This brief looks for the share of Ti replaced by Hf at which TiC (rock salt) has a mean nearest-neighbour distance of 2.2695 Å, to within 0.0080 Å. The calculations use PBEsol and are run with VASP 6.6.1. For reference, the available settings are 0, 25, 50, 75 and 100 %, and no others.

A first run is made at 50 %. The result is 2.2296 Å. This is too low. One run does not show which way to go, so a second run is made at 25 %. It gives 2.1937 Å.

A linear estimate based on the two most recent runs points to about 78 %. Running at the nearest setting, 75 %, gives 2.2706 Å. That is close enough to the target of 2.2695 Å, and the search stops here.